Goal: an electron affinity of 3.94 eV, within 0.07 eV, among 12 films that contain selenium. Candidates are calculated singly with r2SCAN+D3(BJ) in VASP. The structures used here come from an earlier relaxation with PBEsol. Earlier calculations give the band gap of each candidate:

```
candidate          crystal structure                     film  band gap (eV)
ZnHg4Se5(11-20)                  R3m                    8.5 Å            1.0
Mg2Si2SeO5(100)                    –  12 Å, Se at the surface            1.2
Cd2HgSeS2(11-20)                P3m1                    8.4 Å            1.6
HgSe(110)                zinc blende                   13.1 Å            0.4
GaCuSe2(110)                   I-42d                    7.9 Å            1.4
Sb4Te3Se3(010)                  C2/m                    8.3 Å            0.8
Hg2TeSe(010)                  Pmc2_1                    7.7 Å            0.6
Na2Li2TeSe(11-20)                R3m                    9.4 Å            2.8
MgSe(10-10)                 wurtzite                    7.3 Å            3.4
CdSe(11-20)                 wurtzite                   10.8 Å            1.9
BaSeS3(001)                   P2_1/m                    6.8 Å            1.6
ZnHgSe2(10-10)                P6_3mc                   10.8 Å            0.8
```

Earlier results for films that contain selenium show that those with a larger band gap mostly have a smaller electron affinity. This guides the choice of the next candidate.

First comes BaSeS3(001), whose electron affinity is 3.58 eV. The value falls short of the target. A crystal with a smaller band gap is next, GaCuSe2(110) with 1.4 eV, and it gives 3.91 eV. This crystal is the one sought, and the search ends.